# Strain along [100] under uniaxial stress required for a given mean nearest-neighbour distance of Li6Hf2O7 (C2/c)

This section determines the strain along [100] under uniaxial stress for which the mean nearest-neighbour distance of Li6Hf2O7 (C2/c) is 1.9920 Å within 0.0010 Å. All runs use SevenNet-0+D3(BJ) in SevenNet 0.13.0. Runs are available at -2.4, -1.2, 0, +1.2 and +2.4 % and at no intermediate or further settings.

The run at 0 % is the first and gives 1.9999 Å. It is known that stretching a crystal usually moves its atoms apart. With the current value too high, this points to -2.4 % as the next setting. The run gave 1.9886 Å. From the last two runs, a linear estimate gives roughly -1.7 %. The next run is therefore at -1.2 %, the nearest possible setting, and gives 1.9946 Å. Since -2.4 % and -1.2 % are neighbours and their results bracket 1.9920 Å without either falling within the tolerance, no setting satisfies the search. The nearest result, 1.9946 Å, belongs to -1.2 %. By linear interpolation the target would be reached at about -1.7 %.

The following table gives every run described above, in the order performed.

```
strain (%)  mean nearest-neighbour distance (Å)
0                                        1.9999
-2.4                                     1.9886
-1.2                                     1.9946
```